Searching over the biaxial strain in the (10-10) plane for a wanted density of Ba2PCl (R-3m)

The task is to find the biaxial strain in the (10-10) plane at which Ba2PCl (R-3m) has a density of 4.131 g/cm³. A deviation of 0.020 g/cm³ is allowed. Each run uses PBEsol in VASP. The runs are limited to -1.5, 0, +1.5 and +3 %.

The first run is at 0 %. It gives 4.174 g/cm³. So far the result is too high. Since stretching a crystal usually lowers its density, we move to +3 %. The result is 4.023 g/cm³. By a straight line through the last two points, the target lies at about +0.9 %. We run at +1.5 %, the nearest setting. This gives 4.096 g/cm³. No setting meets the tolerance. The neighbouring settings 0 % and +1.5 % bracket the target of 4.131 g/cm³. The closest result comes from +1.5 % and is 4.096 g/cm³. A straight line between the two results gives about +0.8 % for the target.